The task is to find the biaxial strain in the (010) plane that brings the band gap of AlInO3 (Cm) to 2.07 eV within 0.02 eV. I use PBEsol in Quantum ESPRESSO 7.5 for each run. Only the following settings can be computed: -0.8, 0, +0.8 and +1.6 %.

My first calculation is at 0 %, and the result is 2.02 eV. Since the result is too low and a single run shows no direction, I add a run at −0.8 %. It yields 2.10 eV. The results for −0.8 % and 0 % lie on either side of the target of 2.07 eV, and there is no setting between them. Neither is within the tolerance. The closer one is −0.8 %, with 2.10 eV. By linear interpolation the target corresponds to about −0.50 %.